# Locating a desired band gap among crystals of space group Cm

To find which of 10 crystals of space group Cm has a band gap of 0.88 eV within 0.05 eV, I calculated the candidates one by one using SIESTA 5.4.2 at the PBE level. For all candidates the mean atomic mass is known beforehand, as shown here.

```
candidate     mean atomic mass (u)
W2MoN3                          84
Nb6AsP5                         66
SiPb2C                         114
ScGaInN3                        45
AlGa4InP6                       51
Li4Cu3Au3Ge2                    80
ZrTaNb5N7                       60
BiSb3PClO4                      70
Al6Sb2As3P                      55
Al4GaSbP4                       42
```

The choice was guided by earlier results for crystals of space group Cm, in which a higher mean atomic mass mostly came with a smaller band gap. A first calculation for AlGa4InP6 gave 1.26 eV. As the result was above the target, the next candidate needed a higher mean atomic mass. Nb6AsP5, with 66 u, gave 0.00 eV. A straight line through the last two results put the target at a mean atomic mass of about 56 u. Of the remaining candidates, Al6Sb2As3P came nearest (55 u) and gave 0.89 eV. Its value matches the target of 0.88 eV within the tolerance, so this is the crystal I was looking for.